Finding a target density among crystals of space group I-4m2 that contain arsenic

The task: among 10 crystals of space group I-4m2 that contain arsenic, find one with a density of 4.63 g/cm³, within 0.06 g/cm³. Each candidate is calculated in turn with PET-OMAD-S in UPET.

The table lists the known mean atomic mass of each candidate:

```json
[
  {"candidate": "In2CuAsTe2", "mean atomic mass (u)": 103.88},
  {"candidate": "Al2Ga3As5", "mean atomic mass (u)": 63.77},
  {"candidate": "AlIn2As2N", "mean atomic mass (u)": 70.08},
  {"candidate": "Al2GaAs3", "mean atomic mass (u)": 58.08},
  {"candidate": "Ga3In2SbAs4", "mean atomic mass (u)": 86.03},
  {"candidate": "Al2GaSbAs2", "mean atomic mass (u)": 65.88},
  {"candidate": "Al5AsP4", "mean atomic mass (u)": 33.37},
  {"candidate": "In2CuAsS2", "mean atomic mass (u)": 72.04},
  {"candidate": "AlGa2As2P", "mean atomic mass (u)": 57.87},
  {"candidate": "In2CuAsSe2", "mean atomic mass (u)": 87.67}
]
```

A rule from earlier results applies to crystals of space group I-4m2 that contain arsenic. Those with a higher mean atomic mass mostly have a higher density. So the mean atomic mass guides the choice.

1. First up: In2CuAsTe2, with a density of 5.90 g/cm³.
2. Above target, so the search turns to a lower mean atomic mass. In2CuAsS2 has 72.04 u and gives 5.18 g/cm³.
3. Too high. We move to a lower mean atomic mass and pick Al2GaAs3 (58.08 u). The result is 4.22 g/cm³.
4. Next comes a linear estimate: a mean atomic mass of about 64.04 u. That points to Al2Ga3As5, whose mean atomic mass is 63.77 u. It gives 4.64 g/cm³.

It meets the tolerance. This crystal is the answer, found after four runs.